We ask at which pressure the density of TaN (WC type) reaches 15.15 g/cm³, within 0.02 g/cm³, and answer with PET-OMat-S calculations in UPET. Runs are available at 0, 3, 6, 9 and 12 GPa and at no other setting, so the answer must be one of these.

We begin at 0 GPa, which gives 14.77 g/cm³. The value so far is too low. Since pressure raises the density, we move to 3 GPa, which gives 14.90 g/cm³. We fit a straight line to the last two runs and read off about 8.8 GPa. The run at 9 GPa, nearest to that, gives 15.14 g/cm³. The result matches 15.15 g/cm³ within the tolerance, which ends the search.